### Screening crystals of space group P6_3mc for a target minimum direct gap

Which of 15 crystals of space group P6_3mc has a minimum direct gap of 2.089 eV, within 0.100 eV? We calculate the minimum direct gap for one candidate at a time with LDA in CP2K 2026.2.

The following table gives the mean atomic mass of the candidates, known before the search.

```
candidate  mean atomic mass (u)
CaInAsO                    61.5
GaS                        50.9
MgS                        28.2
CaAlAsO                    39.5
CaGaAsO                    50.2
HgPbTe2                   165.7
GaInSeS                    73.9
MgZn2O3                    33.8
ZnHgS2                     82.5
AlSe                       53.0
Ga2TeSe                    86.5
GeC                        42.3
MoSeS                      69.0
CsSnAs                    108.8
YAlCO                      36.0
```

Among crystals of space group P6_3mc, a higher mean atomic mass mostly goes with a smaller minimum direct gap, according to earlier results. The search uses this to choose among the candidates.

For the first candidate, MgS, the calculation yields a minimum direct gap of 3.083 eV.

To bring the result down toward the target, we choose a higher mean atomic mass: CaInAsO with 61.5 u, giving 0.769 eV.

We next calculate GeC, whose mean atomic mass of 42.3 u lies nearest to the estimate of about 42.5 u from a straight line through the last two results. It gives 3.797 eV.

A straight line through the last two results puts the target at a mean atomic mass of about 53.1 u. Of the remaining candidates, AlSe comes nearest (53.0 u) and gives 2.022 eV.

The search therefore ends with this crystal as the one sought.